The aim was to find which of 9 crystals of space group R-3 had a band gap of 2.43 eV, within 0.20 eV. The band gap was calculated with WC in GPAW 26.7.0 for one candidate at a time.

The following table records the volume per atom of the candidates, taken from calculations made earlier.

```
candidate,volume per atom (Å³)
ZnSnO3,11.4
PdSnBr6,27.8
Si,17.8
LiNbO3,11.1
HfZnO3,11.5
Li8PbO6,9.4
PdSnF6,15.8
LiBiBr6,28.8
Li8HfO6,9.0
```

For crystals of space group R-3, previous results indicated that the volume per atom and the band gap mostly moved in opposite directions, those with a larger volume per atom having a smaller band gap. This informed the selection. For PdSnBr6, the first candidate, the calculated band gap was 0.00 eV. To raise the result, a candidate with a smaller volume per atom was selected, namely Si (17.8 Å³). It gave 0.00 eV. Being too low, the result led to the choice of Li8PbO6, a crystal with a smaller volume per atom of 9.4 Å³, which yielded 2.54 eV. This crystal satisfied the requirement of 2.43 eV, and the search closed after three runs.